Locating a crystal of specified lattice thermal conductivity at 300 K among crystals of space group R-3m

This entry seeks a crystal with a lattice thermal conductivity at 300 K of 4.61 W/(m K), within 0.50 W/(m K), among 11 crystals of space group R-3m. Each candidate is calculated in turn with PBEsol, using Quantum ESPRESSO.

The following table gives, for each candidate, the Debye temperature as found in earlier calculations.

| candidate | elastic Debye temperature (K) |
|---|---|
| NaScO2 | 670 |
| Al2CO | 938 |
| Sr2IN | 263 |
| RbLaSe2 | 210 |
| LiScS2 | 483 |
| KTlO2 | 286 |
| NaTlO2 | 320 |
| KLaO2 | 356 |
| CuScO2 | 459 |
| YOF | 505 |
| MgPbSe2 | 246 |

Within crystals of space group R-3m, earlier work shows that a higher lattice thermal conductivity at 300 K is mostly found together with a higher Debye temperature, and candidates are chosen accordingly.

The first calculation, for Al2CO, yields 14.76 W/(m K). The result exceeds the target. The next candidate is therefore CuScO2, whose Debye temperature is lower at 459 K, and it yields 14.16 W/(m K). With the result above the target, MgPbSe2 follows, having a Debye temperature of 246 K, which is lower. Its result is 1.64 W/(m K). Linear estimation from the last two results points to a Debye temperature near 297 K. KTlO2, whose Debye temperature is 286 K, is the closest left, and it gives 4.52 W/(m K). With the target of 4.61 W/(m K) met within the tolerance, the search ends here, after four runs, with this crystal.